# Finding the isotropic strain that gives BaTiO3 (cubic perovskite) the wanted pressure

At which isotropic strain does BaTiO3 (cubic perovskite) have a pressure of 4.4 GPa? We accept a deviation of 2.0 GPa. The calculations use r2SCAN in the unnamed plane-wave code. You can run the calculation at -3, -2.92, -0.6, +5.49 and +5.95 %, but at no other setting.

We start at +5.49 %. The result is -20.2 GPa. So far the result is too low. We use a known fact here: compressing the lattice raises the pressure. This points to -2.92 %, which gives 19.6 GPa. A straight line through the last two points crosses the target near +0.292 %. The closest setting we can run is -0.6 %. It gives 3.4 GPa. This lies within the tolerance. The search took three runs.